Runs with MACE-MPA-0 in MACE 0.3.16 are used to find the biaxial strain in the (001) plane at which LaFe2P2 (I4/mmm) reaches an in-plane stress of 1.60 GPa. A deviation of up to 0.40 GPa is accepted. Calculations are available only at -1.6, -0.8, +0.8 and +1.6 %.

A first calculation at -1.6 % yields -3.41 GPa.

A result that is too low calls for a change of setting. The change is chosen because more stretching needs more tensile stress. +0.8 % is taken next. It yields 1.79 GPa. This value is close enough to the target. The search is complete.